The task is to find the biaxial strain in the (0001) plane at which SrMg2Sb2 (P-3m1) has a density of 4.381 g/cm³, within 0.010 g/cm³. The calculations use PBEsol in GPAW 26.7.0. Results can be obtained at -2, -1, 0, +1 and +2 % only.

The first run, at 0 %, gives 4.270 g/cm³. So far the value is too low. It is known that stretching a crystal usually lowers its density. This points to -2 % as the next setting. The result is 4.387 g/cm³.

This is within the tolerance. The search ends. An exact value of 4.381 g/cm³ would lie at about -1.90 %, by interpolation between the runs.